**Ga4TeSe2S (P3m1): setting the density by biaxial strain in the (0001) plane**

Our goal here: a density of 5.313 g/cm³ for Ga4TeSe2S (P3m1), within 0.020 g/cm³, by choosing the right biaxial strain in the (0001) plane. All runs are done with PET-MAD-S 1.6+D3(BJ) in UPET. Calculations are limited to this set: -4.5, -3, -1.5 and 0 %.

We start at 0 % and get 4.967 g/cm³. It helps to remember that stretching a crystal usually lowers its density. Our value is too low, so −1.5 % is the next setting on the right side, and it gives 5.073 g/cm³. Drawing a straight line through the last two results, the target lies near −4.9 %. The nearest available setting, −4.5 %, gives 5.311 g/cm³. The result lies within the tolerance, which completes the search.